Finding the pressure that gives RuO2 (rutile) the volume per atom we want

Our goal here is a volume per atom of 10.28 Å³ for RuO2 (rutile), within 0.01 Å³. We vary the pressure and calculate each setting with PBEsol in CP2K 2026.2. The runs are limited to 0, 1.5, 3 and 4.5 GPa, and nothing in between.

The first run, at 0 GPa, gives 10.39 Å³. Right now we are too high. Here the physics helps: pressure lowers the volume per atom. That points us to 1.5 GPa, which gives 10.33 Å³. The linear estimate from the last two runs puts the target at about 2.8 GPa. So we go to 3 GPa, the nearest setting we have, which gives 10.28 Å³. That falls inside the tolerance around the target, and we are done after three runs.